At which pressure does In2Se3 (R3m) reach a lattice parameter a of 4.058 Å, within 0.003 Å? This is determined by calculations with rev-vdW-DF2 in VASP. The data set contains runs at 0, 0.5, 1 and 1.5 GPa and at no other settings.

The first run, at 0 GPa, gives 4.080 Å.

0.5 GPa is chosen next. The value so far is too high, and pressure usually shortens the lattice parameters. The run with 0.5 GPa gives 4.057 Å.

That lies within the tolerance, so no further runs are made.